Which of 12 crystals with the cubic perovskite structure has a Debye temperature of 104.1 K, within 10.0 K? We calculate the Debye temperature one candidate at a time with PET-MAD-S 1.6 in UPET 0.3.1.

Previous calculations provide the following values of volume per atom for the candidates:

| candidate | volume per atom (Å³) |
|---|---|
| CsZnF3 | 14.963 |
| SrNbO3 | 13.177 |
| RbMgF3 | 13.344 |
| CsPbF3 | 22.542 |
| RbPbI3 | 50.548 |
| CsCdF3 | 17.895 |
| CsHgF3 | 19.294 |
| NaMoS3 | 21.330 |
| KTaSe3 | 26.229 |
| InWO3 | 12.532 |
| ZnTlF3 | 13.955 |
| SrHfO3 | 13.941 |

Earlier results for crystals with the cubic perovskite structure show that a larger volume per atom mostly goes with a lower Debye temperature, which guides the choice of candidates.

For SrNbO3, the first candidate, the Debye temperature comes out as 542.1 K. To lower the result, the search moves to a larger volume per atom with RbPbI3 (50.548 Å³), which gives 109.8 K. No further candidates need to be examined, since this crystal meets the tolerance.